**Which of the crystals that contain magnesium has the wanted bulk modulus**

Goal: among 10 crystals that contain magnesium, find one whose bulk modulus is 47 GPa within 4 GPa. Calculations use PBE in VASP, one crystal at a time.

Earlier calculations give the volume per atom of each candidate. They are listed below.

```
candidate	volume per atom (Å³)
MgHfO3 (C2/m)	13.1
MgCdS2 (R3m)	24.6
MgNi3C (Pm-3m)	11.1
MgZnSe2 (P4/mmm)	20.1
MgGeSn2O6 (R3)	12.7
Sr2CaMgC4O12 (Pm)	12.1
MgTi2GeO6 (R3)	11.3
Mg4N (Pm-3m)	17.2
MgMnSe2 (P-4m2)	25.8
Mg3ZnSe4 (Cm)	26.1
```

We use a trend from earlier results for crystals that contain magnesium: where the volume per atom is larger, the bulk modulus is mostly lower.

The first candidate is Mg4N. Its bulk modulus comes out as 62 GPa. Above target. MgZnSe2 has a larger volume per atom, 20.1 Å³, and gives 65 GPa. The result for MgZnSe2 moved away from the target, against the rule of thumb. So the volume per atom is not all that counts. We continue. Since the result is too high, the next candidate has a larger volume per atom: MgCdS2, at 24.6 Å³, giving 55 GPa. This is too high, so we pick a crystal with a larger volume per atom: MgMnSe2, at 25.8 Å³. It gives 47 GPa. This crystal fits, and the search is done after four runs.